We search for the biaxial strain in the (001) plane that brings the volume per atom of Na2La2Si3O10 (I4/mmm) to 10.74 Å³, within 0.02 Å³, using r2SCAN calculations in the unnamed code. Calculations are available only at -2.4, -1.6, -0.8 and 0 %.

At -2.4 %, the first run yields 10.45 Å³. The result so far is too low. The search continues on the side indicated by the fact that stretching a crystal usually gives it more volume, with -0.8 % giving 10.65 Å³. The last two runs, joined by a straight line, point to about -0.08 %. The nearest setting, 0 %, gives 10.75 Å³. This satisfies the target within tolerance, and the search ends.

All runs so far, in chronological order:

| strain (%) | volume per atom (Å³) |
|---|---|
| -2.4 | 10.45 |
| -0.8 | 10.65 |
| 0 | 10.75 |